Among 10 crystals that contain lead we look for a crystal whose volume per atom is 30.0 Å³ to within 0.7 Å³. Each candidate is calculated separately with rVV10, using the unnamed code. Known mean atomic masses of the candidates:

| candidate | mean atomic mass (u) |
|---|---|
| Si6GeSn2PbC6 (Pm) | 47.36 |
| Ge2Pb2TeSe2S (Pm) | 109.66 |
| PbI2 (R-3m) | 153.67 |
| HgPbSe2 (P3m1) | 141.43 |
| SrPb3O4 (I4mm) | 96.65 |
| MnPbCl6 (Pmma) | 59.35 |
| MgPbS2 (P-6m2) | 73.91 |
| AgPbSBr (P4/nmm) | 106.76 |
| Ge2Pb3 (R-3m) | 153.37 |
| CdCuPb2O4 (I4mm) | 81.79 |

For crystals that contain lead, earlier results indicate that a higher mean atomic mass mostly goes with a larger volume per atom. The search uses this relation. For MnPbCl6, chosen first, the result is 26.7 Å³. This is too low, so a crystal with a higher mean atomic mass is taken next: MgPbS2, with 73.91 u. It gives 29.9 Å³. The search ends here after two runs: this crystal meets the target.